Finding the strain along [1-100] under uniaxial stress that gives MgZnSe2 (P3m1) a chosen volume per atom

For MgZnSe2 (P3m1), we searched for the strain along [1-100] under uniaxial stress at which the volume per atom equals 25.460 Å³ to within 0.010 Å³, using MACE-MPA-0 as implemented in MACE. Runs could be performed only at -1, -0.5, 0, +0.5 and +1 %.

At 0 %, the first calculation yields 25.527 Å³. Our value is too high. We know that stretching a crystal usually gives it more volume, so the next setting to try is -0.5 %, and it yields 25.478 Å³. The last step went in the right direction but not far enough, so the next run goes further, to -1 %. It gives 25.430 Å³. The search ends without a setting that satisfies the tolerance. Although the target of 25.460 Å³ falls between the results at -1 % and -0.5 %, both miss it by more than the tolerance. The nearer result is that of -0.5 %, at 25.478 Å³, and interpolating linearly gives about -0.69 %.